Using PET-OMat-S in UPET, I calculate the density of 11 crystals of space group Immm one at a time until one gives 4.9 g/cm³ within 0.3 g/cm³.

Each candidate's mean atomic mass is known beforehand and appears below.

```
candidate  mean atomic mass (u)
Zr2NbN3                   52.90
HgPb2Se3                 141.98
LiGe                      39.78
WMo3                     117.92
CoNi2Si6                  38.31
CrGe2SeS2                 56.72
Mg6SiSn2                  45.70
Ti3Mo2N5                  40.55
HfNb2CN2                  67.39
HfSn3O8                   55.22
W2MoSi6                   70.24
```

My choice was guided by earlier results for crystals of space group Immm. In these, a higher mean atomic mass mostly comes with a higher density.

LiGe comes first, and its density is 3.3 g/cm³.

Too low, so next comes CrGe2SeS2 with a higher mean atomic mass of 56.72 u, giving 4.8 g/cm³.

It matches the target of 4.9 g/cm³, so the search ends with this crystal.